The question here is at which biaxial strain in the (0001) plane the density of Zn3Hg3SeS5 (P3m1) reaches 6.22 g/cm³, within 0.02 g/cm³. Calculations with MACE-MPA-0+D3(BJ) in MACE are used to answer it. Within this work, runs are possible at -2, -1, 0, +1 and +2 % and at no other settings.

A first run is made at +1 % and gives 6.15 g/cm³. It is known that stretching a crystal usually lowers its density. With the present value too low, the next run therefore uses 0 %, which yields 6.22 g/cm³. The tolerance is satisfied at this point, which concludes the search.